Finding the strain along [001] under uniaxial stress that gives YGaIn2N4 (Pm) the wanted uniaxial stress

Using VASP 6.6.1 with PBEsol, I searched for the strain along [001] under uniaxial stress at which the uniaxial stress of YGaIn2N4 (Pm) comes to -1.601 GPa, within 0.300 GPa. For this check, the available settings are -2, -1, +1 and +2 %, so the answer has to come from one of those.

Starting at -2 % gives -2.791 GPa. More stretching needs more tensile stress. Given that the value is too low, -1 % is the sensible next setting, and it gives -1.409 GPa. Good enough. The search ends here, after two runs in total. For exactly -1.601 GPa, interpolation between the runs gives roughly -1.14 %.